This search asks which of 13 crystals of space group Pmm2 reaches a transverse speed of sound of 2.6 km/s, within 0.1 km/s. We use Stillinger-Weber in LAMMPS and calculate one candidate at a time.

The table below lists the mean nearest-neighbour distance for each candidate, taken from earlier calculations.

```
candidate	mean nearest-neighbour distance (Å)
Hg8Te6SeS	2.6872
Zn2Cd2SeS3	2.4235
Hg4TeSeS2	2.5892
Cd4Te3Se	2.7170
Zn2Hg2SeS3	2.4232
CdHgSeS	2.5600
ZnCdTeSe	2.5704
Zn4TeSe2S	2.4575
Cd3HgTe2Se2	2.6968
Hg4TeSe3	2.6554
ZnHgTeSe	2.5658
Cd6Te2SeS3	2.6024
CdHgTeS	2.6142
```

Among crystals of space group Pmm2, earlier results show that the transverse speed of sound is mostly lower when the mean nearest-neighbour distance is larger. This guided which candidate we tried. We begin the search with ZnCdTeSe and obtain a transverse speed of sound of 2.1 km/s. Since we are below the target, we look for a smaller mean nearest-neighbour distance. For Zn4TeSe2S it is 2.4575 Å, and the result is 2.6 km/s. This crystal fulfils the target of 2.6 km/s. It is the one we were looking for, found after two runs.